The target is a minimum direct gap of 0.53 eV for LiCuS (P6_3/mmc). A deviation of up to 0.01 eV is acceptable. We change the biaxial strain in the (0001) plane and calculate with LDA (VWN) in FLEUR MaX-R8.1. Keep in mind how the structures were prepared. They were relaxed earlier with PBE. Keep in mind that only a few settings are available. They are 0, +1, +2 and +3 %.

Let us start with 0 %. The result is 0.71 eV.

The first run sat at one end of the range of settings, and its result came out too high. That leaves settings on one side only. The next run, at +2 %, gives 0.59 eV.

The last two runs define a straight line. That line hits the target near +3.0 %. We run at +3 %, the nearest setting, and obtain 0.53 eV.

This value lies within the tolerance. The search ends after three runs.